At what strain along [010] under uniaxial stress does TiSi2 (Cmcm) reach a volume per atom of 14.21 Å³, within 0.02 Å³? I addressed this with a series of MACE-MPA-0 calculations in MACE 0.3.16. Calculations can be carried out only at the following settings: -2, -1, 0, +1 and +2 %.

I began at 0 % and obtained 14.31 Å³.

Given that stretching a crystal usually gives it more volume, and that the value so far was too high, the appropriate next setting was −1 %. At this setting I found 14.21 Å³. This is close enough to 14.21 Å³ to fall within the tolerance, so no further runs were needed.